For Mo2SeS3 (Pmn2_1), the mean nearest-neighbour distance should be 2.410 Å, within 0.002 Å. Which biaxial strain in the (010) plane gives this? PBE+D3(BJ) calculations in VASP are used to find out. The choice of setting is limited to -3, -1.5, 0, +1.5 and +3 %.

At 0 %, the first run gives 2.419 Å. So far the value is too high. Since stretching a crystal usually moves its atoms apart, we move to −1.5 %. The result is 2.410 Å. The result is close enough to 2.410 Å. The search ends after two runs.